# Adjusting biaxial strain in the (010) plane to reach a target in-plane stress in BN (Fmm2)

At which biaxial strain in the (010) plane does the in-plane stress of BN (Fmm2) come to -17.1 GPa, to within 3.0 GPa? This question is addressed through GFN1-xTB calculations carried out in tblite 0.8.0. Runs are possible at -3, -1.5, +1.5 and +3 % and at no other settings.

The initial run was made at +1.5 % and produced 14.9 GPa.

Because more stretching needs more tensile stress, a value that is too high indicates which side of the range to pursue. The run at -3 % was chosen on that basis and yields -37.9 GPa.

A straight line through the last two runs reaches the target at about -1.2 %. The nearest available setting is -1.5 %, which gave -17.4 GPa.

This value agrees with the target of -17.1 GPa within the tolerance, and the search ends here.